The Fermi velocity of RhTe2 (CdI2 type) is to be brought to 6.57 ×10⁵ m/s, with a tolerance of 0.02 ×10⁵ m/s, by varying the biaxial strain in the (0001) plane. All values are obtained from PBEsol calculations in the unnamed plane-wave code. Only a limited set of settings is available for the calculations, namely -2.4, -1.2, 0, +1.2 and +2.4 %.

The first run, at −2.4 %, gives 6.68 ×10⁵ m/s.

The first run is made at an extreme setting and yields a value that is too high. The remaining settings all lie on one side of it, so −1.2 % is chosen next. The result is 6.56 ×10⁵ m/s. This value is accepted, as it lies within the tolerance of the target.